The question addressed is which share of Hg replaced by Ag gives ScZrHg6 (P-6m2) a volume per atom of 19.244 Å³ to within 0.200 Å³. The answer comes from a series of MACE-MPA-0 calculations in MACE. No runs can be made between the listed settings, which are 0, 16.7, 50, 83.3 and 100 %.

A first calculation at 16.7 % yields 21.578 Å³.

The value lies above the target. Since one run alone does not reveal the direction, a second run is made at 50 %, which gives 20.430 Å³.

Drawing a straight line through the two most recent results puts the target near 84 %, so the next run uses the closest available setting, 83.3 %, and obtains 19.317 Å³.

This meets the target within the allowed tolerance, and the search ends with three runs in total.